We want the density of MgTiO3 (C2/m) at 3.71 g/cm³, within 0.01 g/cm³. Calculations with PBEsol in VASP 6.6.1 tell us which biaxial strain in the (001) plane achieves this. We treat the settings as a discrete list: 0, +1.5, +3 and +4.5 %. A run at any value outside this list is not possible.

We start with 0 % and obtain 3.83 g/cm³. The last value is too high, and stretching a crystal usually lowers its density. So we step to +3 %, where the calculation returns 3.71 g/cm³. This result meets the target within the tolerance, and the search ends.